Which of 8 sheets that contain sulfur has an ionisation energy of 6.3 eV, within 0.1 eV? I calculate the ionisation energy one candidate at a time with PBE in CP2K. I used structures that had already been relaxed with r2SCAN+D3(BJ).

For each candidate, the band gap is already known from earlier calculations:

| candidate | form | band gap (eV) |
|---|---|---|
| Hf3Se5S | single layer | 0.83 |
| Hf2TiS6 | 2 layers | 0.63 |
| WMoS4 | single layer | 1.71 |
| WMoSe2S2 | 2 layers | 1.30 |
| HfSn3S8 | 2 layers | 0.83 |
| HfSeS | single layer | 0.94 |
| HfTiS4 | single layer | 0.60 |
| W2MoS6 | 2 layers | 1.23 |

Within sheets that contain sulfur, earlier results link a larger band gap to a lower ionisation energy in most cases. I let this steer the search. First, WMoS4: 5.8 eV. Too low. I pick WMoSe2S2, with a smaller band gap of 1.30 eV, and get 5.2 eV. The run for WMoSe2S2 goes against the tendency. Other factors besides the band gap matter. Since the value falls short, I move to a smaller band gap and choose Hf2TiS6 (0.63 eV). The result is 6.3 eV. It matches the target of 6.3 eV, and I stop after three runs.